Search over 8 crystals that contain indium. Target density: 4.74 g/cm³ within 0.20 g/cm³. Each candidate is a separate r2SCAN calculation in VASP.

Known mean atomic mass of each candidate:

| candidate | mean atomic mass (u) |
|---|---|
| In2CdSnAs3P (Cc) | 90 |
| In2Rh (P4/mmm) | 111 |
| In2Si (antifluorite) | 86 |
| AlGa2In3Sb6 (P1) | 103 |
| MgIn2GeO6 (P-6m2) | 42 |
| Al2In2AsP3 (Amm2) | 56 |
| InSb (Cmcm) | 118 |
| In4Ag3 (Amm2) | 112 |

Among crystals that contain indium, a higher mean atomic mass mostly goes with a higher density. This is known from earlier results. The search uses it to pick candidates. The first candidate is In4Ag3. Its density comes out as 8.52 g/cm³. The value is too high, so the search moves to a lower mean atomic mass. Al2In2AsP3 has 56 u, and its result is 3.98 g/cm³. The value is too low, so the search moves to a higher mean atomic mass. In2Si has 86 u, and its result is 5.66 g/cm³. End of search. The mean atomic mass of the wanted crystal should be between 56 u and 86 u. That estimate rests on the results and on the search rule. No untried candidate falls in this range. The closest result came from Al2In2AsP3: 3.98 g/cm³. Total: three runs.